# Which of the crystals of space group P3m1 has the wanted maximum zone-centre phonon frequency without LO shift

Which of 12 crystals of space group P3m1 has a maximum zone-centre phonon frequency without LO shift of 507 cm⁻¹, to within 20 cm⁻¹? I answer it with MACE-MPA-0 in MACE 0.3.16, one candidate after another. The mean nearest-neighbour distance of each candidate is known from earlier calculations and appears in the table below.

```
candidate  mean nearest-neighbour distance (Å)
Hf2NbC2N                                2.2628
KErZnH6                                 1.9320
Al2SbP3                                 2.4131
Hf2Nb3VN6                               2.1833
Sr3GeSe                                 3.1416
RuMoSiC                                 2.2519
AlIn2Bi3                                2.8606
YAl2GaN4                                1.9662
YAlAsN                                  2.1440
MgZn2SnO4                               2.0362
ZnGeO2                                  2.0256
Ca2CdHgS4                               2.6373
```

For crystals of space group P3m1, earlier results show the maximum zone-centre phonon frequency without LO shift mostly falling as the mean nearest-neighbour distance rises. I use this to pick the next candidate.

KErZnH6 goes first, at 1439 cm⁻¹.

That is too high, so I take a crystal with a larger mean nearest-neighbour distance next: Sr3GeSe, whose mean nearest-neighbour distance is 3.1416 Å. It gives 180 cm⁻¹.

Going by a straight line through the last two results, the target lies near a mean nearest-neighbour distance of 2.8274 Å. The closest remaining candidate is AlIn2Bi3, at 2.8606 Å, which gives 230 cm⁻¹.

The result falls short, so a crystal with a smaller mean nearest-neighbour distance comes next. For Al2SbP3 (2.4131 Å) I get 412 cm⁻¹.

A straight line through the last two results puts the target at a mean nearest-neighbour distance of about 2.1795 Å. Of the crystals left, Hf2Nb3VN6 comes nearest (2.1833 Å), and it gives 513 cm⁻¹.

This meets the target 507 cm⁻¹ within the tolerance, and the search ends with this crystal.